### Searching crystals of space group P-3m1 for a given band gap

The task is to find, among 10 crystals of space group P-3m1, a crystal with a band gap of 2.6 eV within 0.2 eV. We use PBE in CP2K and treat the candidates one by one. The geometries rest on LDA, with which we relax each crystal before the calculations reported here.

Before any calculation, we have the mean atomic mass of every candidate, as follows.

```json
[
  {"candidate": "LaYO3", "mean atomic mass (u)": 55.16},
  {"candidate": "BaSrPt2As2", "mean atomic mass (u)": 127.49},
  {"candidate": "AgAuSn2", "mean atomic mass (u)": 135.56},
  {"candidate": "Hf3CN2", "mean atomic mass (u)": 95.92},
  {"candidate": "Sr3HfTi2O9", "mean atomic mass (u)": 45.41},
  {"candidate": "Co2PdSi6", "mean atomic mass (u)": 43.64},
  {"candidate": "Sr3Ti2SnO9", "mean atomic mass (u)": 41.42},
  {"candidate": "Ba2SrTi3O9", "mean atomic mass (u)": 43.32},
  {"candidate": "Cs2ZrF6", "mean atomic mass (u)": 52.34},
  {"candidate": "TaVCrC", "mean atomic mass (u)": 73.97}
]
```

The choice of the next candidate follows a trend seen in earlier results for crystals of space group P-3m1: a higher mean atomic mass mostly comes with a smaller band gap.

The search starts with Co2PdSi6. Its band gap is 0.0 eV. The value lies below the target. We therefore choose Sr3Ti2SnO9, with a lower mean atomic mass of 41.42 u, and obtain 2.6 eV. The result meets the target of 2.6 eV, so this crystal is the one sought.